For CrClO (single layer), the biaxial strain in its plane is changed until the electron affinity is 4.69 eV, within 0.01 eV. All runs are done with revPBE in PySCF. The structures used here were relaxed with PBEsol before these calculations were made. Only the values 0, +0.8, +1.6 and +2.4 % can be sampled in the calculations.

We start at 0 %. The result is 4.62 eV. Run one used the outermost setting, and the value came out too low. The remaining settings are all on one side. The search moved to +1.6 %. This run gave 4.76 eV. From a straight line through the last two points, the target lies at about +0.80 %. The run at +0.8 % gives 4.69 eV. The target is reached at +0.8 %, where the value is 4.69 eV. This took three runs.